# Locating a required Young's modulus among crystals that contain silicon

This search aims to identify, among 10 crystals that contain silicon, one whose Young's modulus equals 316.76 GPa within 6.00 GPa. The Young's modulus of each candidate is computed individually with PW91 in SIESTA.

For each candidate, the mean nearest-neighbour distance has already been calculated. The values are as follows.

```
candidate     structure  mean nearest-neighbour distance (Å)
Si3Ge5            P-43m                                2.451
HfNiSi     half-Heusler                                2.509
LuIn2Si          P4/mmm                                3.031
SiSn        zinc blende                                2.641
ZrSi          rock salt                                2.703
SiSn           wurtzite                                2.637
Si2SnC3            P3m1                                1.938
PdSi          CsCl type                                2.670
PdSi          NiAs type                                2.524
OsSi              P2_13                                2.394
```

For crystals that contain silicon, the Young's modulus is mostly lower where the mean nearest-neighbour distance is larger, according to earlier results. This relation informs the selection.

Beginning with SiSn (wurtzite), the calculation yields a Young's modulus of 89.37 GPa. Because the result lies below the target, the choice falls on a crystal with a smaller mean nearest-neighbour distance, namely Si2SnC3 (1.938 Å). The calculated value is 315.93 GPa. This satisfies the tolerance, so the crystal is the one sought. The search required two runs in total.